Finding the share of Mg replaced by Li that gives MgAg (CsCl type) a desired volume per atom

The question here is at which share of Mg replaced by Li the volume per atom of MgAg (CsCl type) reaches 16.38 Å³, within 0.20 Å³. Calculations with PBEsol in VASP are used to answer it. Calculations are available only at the following settings: 0, 33.3, 66.7 and 100 %.

Starting at 100 %, the result is 14.99 Å³. The opening run was placed at the edge of the range of settings. Its result fell short of the target, which leaves only the settings on one side to explore. Moving to 66.7 % gives 16.03 Å³. The last step went the right way but not far enough, so we go on to 33.3 %, which gives 16.94 Å³. Between 33.3 % and 66.7 % the result passes through 16.38 Å³, but no available setting lies close enough to it. The best we can offer is 66.7 %, which gives 16.03 Å³. If the results change linearly between the two settings, the target would be met at about 54 %.